At which share of Ge replaced by Si does the density of Li9Ge4 (P6_3/mmc) reach 2.349 g/cm³, within 0.070 g/cm³? We answer this with PET-OMat-S calculations in UPET. Runs can be carried out at 0, 37.5, 62.5, 87.5 and 100 % but not in between or beyond these settings.

The first run, at 87.5 %, gives 1.682 g/cm³. The value is below the target. One run alone cannot tell us the direction, so we try 62.5 % next and obtain 2.038 g/cm³. A straight line through the last two runs reaches the target at about 41 %. The nearest available setting is 37.5 %, which gives 2.384 g/cm³. This is close enough to the target of 2.349 g/cm³, within the tolerance, and the search ends after three runs.